# A survey of crystals of space group R-3m for a chosen maximum zone-centre phonon frequency without LO shift

To find which of 15 crystals of space group R-3m reaches a maximum zone-centre phonon frequency without LO shift of 721.89 cm⁻¹ within 20.00 cm⁻¹, the candidates are calculated one after another with UPET at the PET-OMAD-S level. Earlier calculations provide the volume per atom for every candidate, as summarised below.

```
candidate   volume per atom (Å³)
ZnSiN2                       8.5
Mg2GaIn3O8                  12.2
Ca2PCl                      24.5
Sn4TeS3                     25.3
Ga13Ge2                     23.3
RbScSe2                     26.6
Zr5C2N3                     12.2
Hf4VC5                      11.5
Cu2O                        21.3
YTaC2                       12.8
Hf2Ti2VN5                   10.0
Sr2NCl                      22.3
LiYS2                       19.6
Y2ScGaN4                    12.2
MgHgO2                      13.3
```

The choice of candidates was guided by earlier results for crystals of space group R-3m, in which a larger volume per atom is mostly accompanied by a lower maximum zone-centre phonon frequency without LO shift.

Calculated first, Y2ScGaN4 has a maximum zone-centre phonon frequency without LO shift of 613.10 cm⁻¹.

Too low a result leads next to ZnSiN2, whose volume per atom of 8.5 Å³ is smaller, and the calculation gives 733.05 cm⁻¹.

This crystal is therefore the one that was sought, and the search ended there.